### Tuning the volume per atom of MoTeSe (P-6m2) by biaxial strain in the (0001) plane

Question: at which biaxial strain in the (0001) plane does the volume per atom of MoTeSe (P-6m2) reach 21.558 Å³, within 0.040 Å³? Calculations with PBE+D3(BJ) in VASP are used to answer it. Runs are available only at -2.25, -1.5, -0.75 and 0 %.

A first calculation at 0 % returns 21.825 Å³. At this stage the value is too high. Given that stretching a crystal usually gives it more volume, −1.5 % is the setting to try. It returns 21.313 Å³. The next setting comes from a straight line through the last two runs, which hits the target at roughly −0.78 %. Nearest available is −0.75 %, with 21.568 Å³. Since this is within tolerance, the search ends after three runs.